The question is which of 13 crystals that contain chlorine has a volume per atom equal to 35.702 Å³ to within 0.800 Å³. Candidates are calculated one after another with PBE, using VASP.

Known values of mean atomic mass for all candidates:

```json
[
  {"candidate": "Na2SbH2Cl (Pm)", "mean atomic mass (u)": 34.20},
  {"candidate": "Na4Br3Cl (Pm-3m)", "mean atomic mass (u)": 45.89},
  {"candidate": "Ag10P2S8I3Cl (Cm)", "mean atomic mass (u)": 75.55},
  {"candidate": "SrCdPCl (Pmm2)", "mean atomic mass (u)": 66.61},
  {"candidate": "Ca2Cd2AsPCl2 (Pmm2)", "mean atomic mass (u)": 60.22},
  {"candidate": "Hg2PCl (R3m)", "mean atomic mass (u)": 116.90},
  {"candidate": "Li2HClO (Pnma)", "mean atomic mass (u)": 13.27},
  {"candidate": "BaCNClO (P2_1/m)", "mean atomic mass (u)": 42.96},
  {"candidate": "CsSrBrCl2 (P4/mmm)", "mean atomic mass (u)": 74.27},
  {"candidate": "MgZnCl4 (Cmmm)", "mean atomic mass (u)": 38.58},
  {"candidate": "CsSrI2Cl (Pm)", "mean atomic mass (u)": 101.96},
  {"candidate": "Cs2AgAuI3Cl3 (Amm2)", "mean atomic mass (u)": 105.77},
  {"candidate": "Na2HCl (R-3m)", "mean atomic mass (u)": 20.61}
]
```

Selection rule, valid for crystals that contain chlorine: a higher mean atomic mass mostly indicates a larger volume per atom, according to earlier results.

The search begins with BaCNClO, which gives 19.975 Å³. Since the value falls short of the target, the search moves to a higher mean atomic mass. CsSrI2Cl, at 101.96 u, gives 48.525 Å³. Linear estimate: target at mean atomic mass ≈ 75.46 u. Nearest remaining candidate: Ag10P2S8I3Cl, mean atomic mass 75.55 u. Result: 24.177 Å³. Outcome: no match. Expected range of mean atomic mass, derived from the results so far and the search rule: 75.55 u to 101.96 u. Untried candidates within this range: none. Closest computed value: 24.177 Å³, for Ag10P2S8I3Cl. Runs performed: three runs.